The task is to find, among 12 crystals of space group Cm that contain oxygen, a crystal with a mean nearest-neighbour distance of 2.012 Å, within 0.030 Å. Candidates are calculated one at a time with PBEsol in GPAW. Known values of mean atomic mass for all candidates are given below.

| candidate | mean atomic mass (u) |
|---|---|
| Na3CuH4O4 | 17 |
| TaAl2SbO8 | 40 |
| NbVO5 | 32 |
| Cs3Rb5O4 | 74 |
| Co2WSnO7 | 48 |
| Y2ZrHfO7 | 51 |
| Na3AgH4O4 | 20 |
| Na3AuH4O4 | 28 |
| Sc2SiGeO7 | 28 |
| YScO3 | 36 |
| MgZnO2 | 30 |
| Sc2FeSbO6 | 36 |

The choice of candidates follows a trend seen in earlier results for crystals of space group Cm that contain oxygen, where a higher mean atomic mass mostly goes with a larger mean nearest-neighbour distance.

The calculation for Na3AgH4O4, chosen first, gives a mean nearest-neighbour distance of 1.428 Å. The result is too low. The next candidate, Co2WSnO7, has a higher mean atomic mass (48 u) and gives 1.883 Å. Linear estimation from the last two results places the target near a mean atomic mass of 56 u. The closest remaining candidate is Y2ZrHfO7, at 51 u, which gives 2.013 Å. The result agrees with the target of 2.012 Å within the tolerance. The search ends with this crystal.